## Point defects in crystals that contain mercury: selection by change in volume per atom

Which of 10 point defects in crystals that contain mercury has a change in volume per atom of -1.934 %, within 0.100 %? Candidates are calculated one by one with SevenNet-0 in SevenNet.

Earlier calculations supply distance to the site's neighbours for all candidates, listed below.

| candidate | crystal structure | defect | mean distance to neighbours (Å) |
|---|---|---|---|
| CaHg | CsCl type | Ga-doped, cell of 32 atoms | 3.2299 |
| Zn3Hg2PbSe6 | Cm | Tl-doped, cell of 36 atoms | 2.8128 |
| GaInHgTe4 | I-4 | Cd-doped, cell of 35 atoms | 2.8718 |
| Mg4ZnHgSe2S4 | Cm | N-doped, cell of 24 atoms | 2.0580 |
| Zn4HgS5 | R3m | As-doped, cell of 30 atoms | 2.4893 |
| Zn2Cd3HgS6 | Cm | Mg-doped, cell of 36 atoms | 2.4568 |
| HgZnTe2 | P3m1 | 5.56% P | 2.4328 |
| MgHgSe2 | P3m1 | 25% Sb | 2.7837 |
| K4HgP2 | R-3m | Ba-doped, cell of 28 atoms | 3.6954 |
| Cd2HgTe3 | Pm | Zn-doped, cell of 24 atoms | 2.7209 |

The choice follows a trend seen before in point defects in crystals that contain mercury. A larger distance to the site's neighbours there mostly means a larger change in volume per atom. First candidate: N-doped Mg4ZnHgSe2S4. Change in volume per atom: -3.723 %. Result too low. Next candidate HgZnTe2 with 5.56% P, distance to the site's neighbours 2.4328 Å, larger than before. Result -1.958 %. This crystal meets the target within tolerance. The search stops here.